For LaScSi2O7 (C2), the pressure is varied until the lattice parameter a lies within 0.0070 Å of 6.9370 Å. The lattice parameter a at each setting is calculated with PBE in GPAW 26.7.0. Runs are available only at 0, 4, 8, 12 and 16 GPa.

A first calculation at 0 GPa yields 6.9861 Å. The current value is too high, and pressure usually shortens the lattice parameters. This points to 4 GPa as the next setting. It gives 6.9497 Å.

The change was in the right direction but too small. Going further, to 8 GPa, gives 6.9148 Å. The search ends without a match. Results for 4 GPa and 8 GPa, adjacent settings, lie on either side of 6.9370 Å, both outside the tolerance. The nearest is 4 GPa at 6.9497 Å. Interpolating linearly gives about 5.5 GPa.

The table below lists all runs described above in the order in which they were made.

| pressure (GPa) | a (Å) |
|---|---|
| 0 | 6.9861 |
| 4 | 6.9497 |
| 8 | 6.9148 |